Na5LiS6 (Amm2): adjusting pressure to reach a given volume per atom

Target: a volume per atom of 21.265 Å³ for Na5LiS6 (Amm2), to within 0.070 Å³, by varying the pressure. Calculations were done with PBE in the unnamed code. We can carry out calculations at 0, 0.5, 1 and 2 GPa, and at no other settings.

The run at 2 GPa comes out at 20.611 Å³. Pressure lowers the volume per atom, as is well established. With the value too low, the search moves to 1 GPa and obtains 21.233 Å³. With 21.233 Å³ at 1 GPa, the target of 21.265 Å³ is met after two runs.